Finding the biaxial strain in the (10-10) plane that gives InAlN2 (P3m1) a chosen band gap

The question is which biaxial strain in the (10-10) plane brings the band gap of InAlN2 (P3m1) to 1.23 eV, within 0.01 eV. Calculations with LDA in SIESTA answer it. The available settings are -2, -1, 0, +1 and +2 %. No others can be run.

At +1 %, the first result is 1.02 eV. That is too low. The direction is not yet clear, so a second run follows at 0 %. It gives 1.17 eV.

The result moved toward the target but did not reach it. A further step, to -2 %, gives 1.23 eV. This is within the tolerance. The search ends.